Screening point defects in crystals that contain hafnium for a target change in volume per atom

I was looking for one among 13 point defects in crystals that contain hafnium with a change in volume per atom of 1.39 %, to within 0.20 %. Each candidate was calculated in turn in VASP 6.6.1 using rev-vdW-DF2.

The distance to the site's neighbours of each candidate was already known from earlier calculations:

```
candidate,crystal structure,defect,mean distance to neighbours (Å)
ZrHfTa2Se8,P2/m,12.5% As,2.630
HfTiTe2Se2,Pm,"As-doped, cell of 24 atoms",2.594
Zr2HfSe6,P-31m,"Ti-doped, cell of 27 atoms",2.597
Hf2TiS6,P-3m1,12.5% In,2.607
ZrHf2Se4S2,P3m1,"Mo-doped, cell of 36 atoms",2.542
ZrHfTe2Se2,P-3m1,"Ti-doped, cell of 24 atoms",2.799
HfS2,CdI2 type,"Te-doped, cell of 27 atoms",2.863
ZrHf4Se10,P-3m1,10% Sb,3.025
HfVTe4,P2/m,"Nb-doped, cell of 24 atoms",2.815
Hf2Mo2Te3Se5,P3m1,6.67% I,2.792
ZrHfS4,P-3m1,"I-doped, cell of 24 atoms",2.953
ZrHf3Se5S3,Cm,"I-doped, cell of 24 atoms",2.943
ZrHf3Te4Se4,P3m1,"As-doped, cell of 36 atoms",2.651
```

For point defects in crystals that contain hafnium, a larger distance to the site's neighbours had mostly gone with a larger change in volume per atom in earlier results. I chose candidates with that in mind.

My first pick was Te-doped HfS2, with a result of 3.14 %.

Since the value was too high, I went for As-doped ZrHf3Te4Se4, with a smaller distance to the site's neighbours of 2.651 Å. It came out at -0.56 %.

The last two points, on a straight line, pointed to a distance to the site's neighbours of about 2.763 Å. Among the remaining crystals, Hf2Mo2Te3Se5 with 6.67% I with 2.792 Å was closest. It gave 1.27 %.

Since that was close enough to 1.39 %, this crystal was the one sought.